At which biaxial strain in the (010) plane does Cu3PtSn4 (P2/m) have a volume per atom of 20.094 Å³, within 0.030 Å³? The calculations below, done with PBE in the unnamed plane-wave code, answer this. We can only run the calculations at -2, -1, 0, +1 and +2 %.

The first setting is -1 %. The result is 19.635 Å³. The value so far is too low. Since stretching a crystal usually gives it more volume, the next run was 0 %, which gave 19.792 Å³. A straight line through the last two runs reaches the target at about +1.9 %. The nearest available setting is +2 %, which gives 20.114 Å³. That is within the tolerance of the target, so the search ends here.